**Matching a wanted bulk modulus across crystals of four elements**

The task: find one of 10 crystals of four elements whose bulk modulus is 70 GPa, within 4 GPa. We calculate candidates one by one with PBE in VASP. Here is the volume per atom of each candidate, as known from earlier calculations.

```
candidate   structure  volume per atom (Å³)
Sr4H4Br3Cl       I4mm                 21.77
AlGaIn2P4        Pmm2                 23.48
AlGa2BiAs2      I-4m2                 26.64
NaLi2TlTe3     P4/mmm                 32.81
Li3LaSbP         P3m1                 20.47
YGaH2O4            Pm                  9.97
Mg2Cd2SeS3       Cmmm                 20.20
NaLaPI         P4/mmm                 30.37
Y2ScInN4         Pmmm                 13.62
Na3SbSe2S2       Fmm2                 25.72
```

The choice follows a trend from earlier results for crystals of four elements: a larger volume per atom mostly comes with a lower bulk modulus. The first candidate is NaLi2TlTe3. Its bulk modulus comes out as 25 GPa. We need a higher value, so we move to a smaller volume per atom. AlGa2BiAs2 has 26.64 Å³ and gives 52 GPa. A straight line through the two latest results points to a volume per atom near 22.53 Å³. The remaining candidate closest to this is Sr4H4Br3Cl (21.77 Å³). The calculation yields 31 GPa. The result for Sr4H4Br3Cl moves away from the target. This goes against the rule of thumb. So the volume per atom is not all that counts. The search goes on. We need a higher value, so we move to a smaller volume per atom. Y2ScInN4 has 13.62 Å³ and gives 162 GPa. We draw a straight line through the last two points. It predicts the target near a volume per atom of 19.34 Å³. The closest remaining candidate is Mg2Cd2SeS3 (20.20 Å³). Its result is 71 GPa. That matches the target of 70 GPa, and we stop here after five runs.